At which pressure does the density of SiO2 (rutile) reach 4.76 g/cm³, within 0.05 g/cm³? To answer this, we ran PBE calculations in the unnamed plane-wave code. The available runs cover -2, 0, 3, 7, 15, 30, 50, 75 and 100 GPa, and nothing in between or beyond.

The first run, at 0 GPa, gives 4.13 g/cm³.

So far the result is too low. We know that pressure raises the density, so the search moves to 7 GPa. That run gives 4.24 g/cm³.

A linear estimate from the last two runs points to about 40.1 GPa. We use 50 GPa, the closest setting available, and get 4.73 g/cm³.

That is within the tolerance, so the search stops here.